On the share of Si replaced by Ge at which Si3N4 (Fd-3m) attains a set lattice parameter a

The share of Si replaced by Ge is to be found at which Si3N4 (Fd-3m) has a lattice parameter a of 7.91 Å, within 0.02 Å. Calculations are done with PBEsol in VASP. The available settings are limited to 0, 33.3, 66.7, 83.3 and 100 %.

The first run is made at 83.3 %. Result: 8.15 Å. The value is too high, and the direction to go is not yet clear. A second run at 100 % gives 8.23 Å. A straight line through the last two runs reaches the target at about 33 %. The nearest available setting, 33.3 %, gives 7.90 Å. The target of 7.91 Å is met within the tolerance. The search is complete after three runs.